Which biaxial strain in the (100) plane brings the mean nearest-neighbour distance of Ti3O5 (C2/m) to 1.9279 Å, within 0.0010 Å, was established by successive PBEsol calculations with VASP. Calculations are available only at -1, -0.5, 0, +0.5 and +1 %, so the search is confined to these settings.

The value obtained at 0 %, the starting point, is 1.9384 Å. It is known that stretching a crystal usually moves its atoms apart. As the result so far was too high, the search continued with -1 %, yielding 1.9280 Å. This is close enough to the target of 1.9279 Å, and the search ended after two runs.